# Picking out a crystal with the right minimum direct gap from crystals of space group I-4m2

Our goal is a crystal with a minimum direct gap of 3.15 eV, within 0.05 eV, chosen from 8 crystals of space group I-4m2. The calculations use mBEEF in VASP 6.6.1, and we run them for one candidate at a time. The following table gives one value per candidate: its volume per atom, as found in earlier calculations.

```
candidate	volume per atom (Å³)
Mg2Cd3Se5	28.00
Al2GaP3	20.40
TiSiO4	9.98
TiGeO4	10.96
Al2GaSb3	29.36
TiSnO4	12.67
Mg2Cd3S5	24.43
Al2GaAs3	22.89
```

Among crystals of space group I-4m2, a larger volume per atom mostly goes together with a smaller minimum direct gap, as earlier results show. This gives us a useful hint for choosing the next candidate. Our first choice is Al2GaP3, and the calculation gives 2.33 eV. Too low. So the next pick has a smaller volume per atom. TiGeO4, with 10.96 Å³, gives 3.13 eV. This matches the target of 3.15 eV, so this crystal is the one we were looking for. The search took two runs.